The question is which of 12 films with (110) faces has a work function of 4.3 eV, within 0.1 eV. Candidates were calculated one after another with PBEsol using GPAW.

Values of the mean nearest-neighbour distance, obtained in earlier calculations, are available for all candidates and are listed below.

| candidate | crystal structure | film | mean nearest-neighbour distance (Å) |
|---|---|---|---|
| Ga2Pt(110) | antifluorite | 8.4 Å | 2.529 |
| Fe5Ru2(110) | – | 14 Å, Ru at the surface | 2.425 |
| CuAu2Sn(110) | P4mm | 7.5 Å | 2.697 |
| CdRh2Sn(110) | Heusler | 9.0 Å | 2.702 |
| Au(110) | fcc | 13.0 Å | 2.840 |
| Fe2CoRh(110) | P4/mmm | 6.1 Å | 2.437 |
| Al3CoNi2(110) | P4/mmm | 6.0 Å | 2.428 |
| Co2Pd(110) | – | 7 Å, Pd at the surface | 2.400 |
| LuYAgOs(110) | F-43m | 9.7 Å | 2.842 |
| WGe2(110) | I4/mmm | 4.7 Å | 2.611 |
| TiAu4(110) | I4/m | 4.6 Å | 2.719 |
| Ti2HgSn(110) | Pmmm | 9.7 Å | 2.865 |

The selection was guided by earlier results for films with (110) faces, in which a larger mean nearest-neighbour distance is mostly accompanied by a smaller work function.

The search was begun with TiAu4(110), for which 4.8 eV was obtained.

This result is too high, so a candidate with a larger mean nearest-neighbour distance was taken next: Ti2HgSn(110), with a mean nearest-neighbour distance of 2.865 Å. It gave 4.3 eV.

Since the result corresponds to the target of 4.3 eV, this crystal was taken as the one sought.